The task is to find the biaxial strain in the (10-10) plane at which ZnTe (wurtzite) has an in-plane stress of -2.3 GPa, to within 0.2 GPa. The calculations use PET-MAD-S 1.6 in UPET 0.3.1. The choice of settings is limited to -2.4, -1.2, +1.2 and +2.4 %.

Starting at +1.2 % gives 1.1 GPa. It is known that more stretching needs more tensile stress. The value so far is too high, so the next run uses -1.2 %, with a result of -1.1 GPa. Fitting a straight line to the last two results puts the target near -2.5 %. The run at -2.4 %, the nearest setting, gives -2.3 GPa. The value is close enough to the target, so the search ends after three runs.